# Finding the biaxial strain in the (0001) plane at which MoTeSe (P-6m2) reaches a target mean nearest-neighbour distance

For MoTeSe (P-6m2), the aim is to find the biaxial strain in the (0001) plane at which the mean nearest-neighbour distance comes to 2.656 Å, within 0.002 Å, using rVV10 calculations in the unnamed plane-wave code. Only the settings -4.5, -3, -1.5 and 0 % were available for the runs.

With 0 % as the first setting, the result is 2.670 Å.

It is known that stretching a crystal usually moves its atoms apart. With the present value too high, the next run therefore uses -1.5 %, which yields 2.660 Å.

The direction was right but the step too small, so the run continues further at -3 %, which yields 2.651 Å.

No setting reaches the target. The neighbouring settings -3 % and -1.5 % give results on either side of 2.656 Å, but neither lies within the tolerance. The closer of the two is -1.5 %, with 2.660 Å. A straight line between the two results reaches the target at about -2.2 %.